The biaxial strain in the (001) plane at which LuZn (CsCl type) attains a prescribed density

Calculations with CHGNet 0.3.0 in the chgnet package are used to find the biaxial strain in the (001) plane at which the density of LuZn (CsCl type) matches 9.34 g/cm³, with a tolerance of 0.01 g/cm³. Runs were possible at -2.4, -1.6, -0.8 and 0 % only, and the discussion below is confined to these settings.

As a starting point, the calculation at -1.6 % gives 9.37 g/cm³. At 0 %, the calculation gives 9.29 g/cm³. This setting was selected because the preceding value was too high and because stretching a crystal usually lowers its density. From the last two runs, a linear estimate gives about -1.00 %. Of the available settings, -0.8 % lies closest, and it yields 9.34 g/cm³. As this value is within the tolerance of the target, the search is concluded, having required three runs in total.